This section seeks the pressure that brings the lattice parameter a of TaRuPb2O6 (P4/mmm) to 3.95 Å within 0.01 Å, using a series of PBEsol calculations in Quantum ESPRESSO 7.5. The set of settings at which calculations were possible is limited to 0, 5, 10 and 15 GPa.

The search begins at 15 GPa, where the value obtained is 3.92 Å.

At this stage the result is too low. It is known that pressure usually shortens the lattice parameters, and the search therefore moves to 10 GPa. This setting gives 3.94 Å.

Since this agrees with the target of 3.95 Å to within the tolerance, the search concludes after two runs.